# Search for a target mean nearest-neighbour distance among crystals that contain aluminium

Which of 13 crystals that contain aluminium has a mean nearest-neighbour distance of 2.530 Å, within 0.030 Å? Candidates are calculated one at a time with r2SCAN+rVV10 in the unnamed plane-wave code.

Known values of mean atomic mass for each candidate are given in the table.

```json
[
  {"candidate": "ScAl2GaP4", "structure": "P4/mmm", "mean atomic mass (u)": 36.57},
  {"candidate": "CrAlCl2O2", "structure": "Pmm2", "mean atomic mass (u)": 30.31},
  {"candidate": "Mg2AlAgS4", "structure": "I-42m", "mean atomic mass (u)": 38.96},
  {"candidate": "AlGa2BN4", "structure": "Cm", "mean atomic mass (u)": 29.16},
  {"candidate": "Al6Ni2PtRh3", "structure": "P4mm", "mean atomic mass (u)": 65.26},
  {"candidate": "Al2CuAg", "structure": "P-6m2", "mean atomic mass (u)": 56.34},
  {"candidate": "AlB5P2N4", "structure": "P3m1", "mean atomic mass (u)": 16.58},
  {"candidate": "AlCuPd2", "structure": "P4/mmm", "mean atomic mass (u)": 75.84},
  {"candidate": "La2AlFeO6", "structure": "Fm-3m", "mean atomic mass (u)": 45.66},
  {"candidate": "AlN", "structure": "WC type", "mean atomic mass (u)": 20.49},
  {"candidate": "BaHfAl2O6", "structure": "R32", "mean atomic mass (u)": 46.58},
  {"candidate": "AlGaBi2O6", "structure": "R3", "mean atomic mass (u)": 61.07},
  {"candidate": "ScZnAlO4", "structure": "Imma", "mean atomic mass (u)": 28.76}
]
```

Earlier results for crystals that contain aluminium show that those with a higher mean atomic mass mostly have a larger mean nearest-neighbour distance. This was used to guide the choice.

Starting with AlB5P2N4, the calculated mean nearest-neighbour distance is 1.673 Å. Since the value is too low, the next candidate should have a higher mean atomic mass. Al6Ni2PtRh3 (65.26 u) is chosen and gives 2.536 Å. The result matches the target of 2.530 Å, so this is the crystal sought. The search took two runs.